### Screening films that contain tin by work function

Using LDA in Quantum ESPRESSO, we calculate the work function of 12 films that contain tin one at a time until one lies within 0.030 eV of 4.118 eV.

Previous calculations provide the mean nearest-neighbour distance of each candidate. The table lists them.

\begin{tabular}{lrrr}
\hline
candidate & crystal structure & film & mean nearest-neighbour distance (Å) \\
\hline
Cu3Pt3Sn4Pb2(10-10) & – & 11 Å, Pb at the surface & 2.62 \\
Sn2AsI(11-20) & R-3m & 6.4 Å & 2.88 \\
Ag2PdSn(100) & Pmmn & 9.3 Å & 2.74 \\
CuPtSn2(10-10) & – & 11 Å, Sn at the surface & 2.62 \\
RhSn(001) & P2\_13 & 7.6 Å & 2.61 \\
Cu3Pt3Si2Sn4(10-10) & – & 11 Å, Si at the surface & 2.53 \\
AgAu2Sn(11-20) & P-6m2 & 6.2 Å & 2.71 \\
SnPb4Se5(100) & I4/mmm & 6.4 Å & 2.83 \\
CuSn(10-10) & NiAs type & 10.6 Å & 2.53 \\
Cu3Pt3Ge2Sn4(10-10) & – & 11 Å, Ge at the surface & 2.57 \\
YSn3(111) & Cu3Au type & 5.3 Å & 3.18 \\
AuSn4(110) & Ccce & 8.5 Å & 2.76 \\
\hline
\end{tabular}

Earlier results for films that contain tin suggest a rule. Those with a larger mean nearest-neighbour distance mostly show a smaller work function, and this steers the choice. The first candidate is CuSn(10-10). Its work function comes out as 4.603 eV. The result exceeds the target. We pick a crystal with a larger mean nearest-neighbour distance, SnPb4Se5(100) at 2.83 Å, and obtain 4.335 eV. Since the value is above the target, the next choice is Sn2AsI(11-20), whose mean nearest-neighbour distance is larger at 2.88 Å. The result is 4.561 eV. With Sn2AsI(11-20) the result got worse, contrary to the rule of thumb. This shows that the mean nearest-neighbour distance is only a rough guide. We continue. Since the value is above the target, the next choice is YSn3(111), whose mean nearest-neighbour distance is larger at 3.18 Å. The result is 4.122 eV. The result matches the target of 4.118 eV, so this is the crystal sought. The search ends after four runs.